### Density of states near the Fermi level of Ti3TaCo12 (R-3m) as a function of biaxial strain in the (0001) plane

For Ti3TaCo12 (R-3m), I searched for the biaxial strain in the (0001) plane that gives a density of states near the Fermi level of 1.318 states/eV per atom, within 0.005 states/eV per atom. The runs used LDA in VASP. I can only run it at -1.2, 0, +1.2 and +2.4 %.

At +1.2 %, the first result is 1.278 states/eV per atom. That lies below the target. A second run at +2.4 % was needed to find the direction. It gives 1.321 states/eV per atom. This is close enough to 1.318 states/eV per atom. The search ends after two runs.